We are looking for a crystal with a density of 5.20 g/cm³, within 0.10 g/cm³, among 11 crystals of four elements. The density of each candidate is calculated with PET-MAD-S 1.6 in UPET, one by one.

Here is the known mean atomic mass for each candidate:

```
candidate            mean atomic mass (u)
SnPb3SeS3 (Pm-3m)                  114.43
Li2HfWS6 (R3)                       56.86
ScGaInN3 (I4mm)                     45.25
NbRuW2O8 (Cmmm)                     57.47
Ag2GePbS4 (Fmm2)                    77.98
Zn3Hg3Te4Se2 (P3m1)                122.19
Ti3Cu5IrW (Amm2)                    83.74
CdCu2SiSe4 (Aem2)                   72.93
Pb4TeSe2S (C2/m)                   143.30
ZnAu2SnS4 (I-42m)                   88.28
Ti2V2Si3Ge (Pmm2)                   44.31
```

Past results for crystals of four elements point the way, since a higher mean atomic mass in these crystals has mostly come with a higher density.

Our first calculation, for ScGaInN3, gives 6.71 g/cm³. The result is above the target, so we turn to a crystal with a lower mean atomic mass, namely Ti2V2Si3Ge (44.31 u), which gives 5.17 g/cm³. So this is the crystal we set out to find, and it took two runs to get there.